Using PBEsol as run in GPAW 26.7.0, calculations are performed for LaS (rock salt) at several values of the biaxial strain in the (001) plane until its volume per atom lies within 0.1 Å³ of 25.8 Å³. Only the settings 0, +1, +2 and +3 % are available for the runs.

Starting at 0 %, the calculation returns 24.5 Å³.

Stretching a crystal usually gives it more volume, as is known from physics. With the current value too low, this fixes the side on which the next setting lies, and +2 % was therefore run. Its result was 25.4 Å³.

A linear estimate from the last two points puts the target at roughly +2.9 %. The next run is therefore made at +3 %, the nearest available setting, and gives 25.8 Å³.

This result lies close enough to the target, so no further runs are needed.